The question here is which biaxial strain in the (001) plane brings the band gap of HfSnO4 (Cmmm) to 2.22 eV within 0.01 eV. It is answered with PBEsol calculations in GPAW. At settings other than -1, -0.5, 0, +0.5 and +1 %, no runs could be done.

A first run at +0.5 % results in 2.27 eV. This is too high, and one run does not show which way to go, so a second run is made at -0.5 %. It gives 2.35 eV. A linear estimate based on the last two runs points to about +1.12 %. We therefore run at +1 %, the closest available setting, and obtain 2.23 eV. The difference from the target is within the tolerance, and the search was complete after three runs.